Among 13 films with (100) faces, which one reaches an ionisation energy of 5.4 eV within 0.2 eV? The ionisation energy is calculated for a single candidate at a time, using PBE in ABINIT 10.8.3. Before starting, we gather the band gaps of the candidates from earlier calculations, as shown in the table below.

```
candidate     crystal structure                     film  band gap (eV)
Si3Sn(100)                 Fmm2          8.1 Å, H-capped           1.19
Al2O3(100)                    –  12 Å, Al at the surface           4.26
Al3GaO6(100)                  –  12 Å, Ga at the surface           3.54
Si2Ge(100)                I-4m2          3.9 Å, H-capped           2.08
BaHCl(100)               P4/nmm                   11.1 Å           3.47
CsClO3(100)              Pmn2_1                   16.4 Å           5.20
MgZnF4(100)             P-42_1m                    9.5 Å           4.55
KAlBrF3(100)                  –   7 Å, Br at the surface           4.44
KAlF4(100)                    –    7 Å, F at the surface           6.37
HfTiO4(100)                P2_1                   14.8 Å           2.37
SiGeO4(100)                Cmmm                    9.2 Å           2.35
AlGa4P5(100)              I-4m2                    5.8 Å           0.51
LiAgF2(100)              Pmn2_1                    7.8 Å           1.27
```

Among films with (100) faces, a larger band gap has mostly gone together with a higher ionisation energy in earlier results. This helps us decide which candidate to try. Al2O3(100) goes first, with an ionisation energy of 6.9 eV. The value is too high. HfTiO4(100) has a smaller band gap, namely 2.37 eV, so it comes next, giving 7.3 eV. The rule of thumb fails for HfTiO4(100), whose result lies further from the target. So the band gap is not all that counts. We continue. To bring the result down, we choose AlGa4P5(100), whose band gap is smaller at 0.51 eV. The calculation gives 5.5 eV. This crystal meets the target of 5.4 eV within the tolerance, which ends the search after three runs.